I sought, among 15 crystals of space group P4/nmm, a crystal with a maximum zone-centre phonon frequency without LO shift of 153.00 cm⁻¹ within 10.00 cm⁻¹. The maximum zone-centre phonon frequency without LO shift was computed with PET-MAD-S 1.6 in UPET 0.3.1, one candidate at a time.

For each candidate I already have the volume per atom from previous calculations, which the following table lists.

| candidate | volume per atom (Å³) |
|---|---|
| WMoSi4 | 13.3 |
| ScAgC2 | 12.9 |
| CsKScAgCl6 | 28.0 |
| Ge2SeS | 22.4 |
| ThCu2Pb2 | 22.3 |
| YPt2SnP | 19.6 |
| Pd2PbAs2 | 19.9 |
| LaGaRu | 23.0 |
| NbCu | 15.2 |
| RbZnBi | 33.1 |
| BaCdBiF | 27.0 |
| MoSiAs | 15.1 |
| ThCu2Si2 | 16.5 |
| SrAgSeBr | 26.2 |
| ScHfN2 | 11.5 |

To choose among the candidates, I rely on a trend seen in earlier results for crystals of space group P4/nmm: where the volume per atom is larger, the maximum zone-centre phonon frequency without LO shift is mostly lower. The first candidate is WMoSi4, with a maximum zone-centre phonon frequency without LO shift of 447.16 cm⁻¹. Since the value exceeds the target, the next candidate should have a larger volume per atom. I chose YPt2SnP (19.6 Å³) and obtained 301.87 cm⁻¹. A straight line through the last two results puts the target at a volume per atom of about 26.1 Å³. Of the remaining candidates, SrAgSeBr comes nearest, at 26.2 Å³, and it gives 175.62 cm⁻¹. The straight line through the previous two points meets the target at a volume per atom near 27.4 Å³. I chose BaCdBiF, at 27.0 Å³, as the nearest remaining candidate and found 213.01 cm⁻¹. With BaCdBiF the value went the wrong way, against the expected tendency. Clearly the volume per atom does not settle the matter alone, and the search goes on. Since the value exceeds the target, the next candidate should have a larger volume per atom. I chose CsKScAgCl6 (28.0 Å³) and obtained 312.71 cm⁻¹. Against the tendency I had assumed, CsKScAgCl6 moves the value away from the target. This shows that the volume per atom does not determine everything. The search continues. Since the value exceeds the target, the next candidate should have a larger volume per atom. I chose RbZnBi (33.1 Å³) and obtained 152.09 cm⁻¹. This is the crystal I was looking for, so the search ends here, after six runs.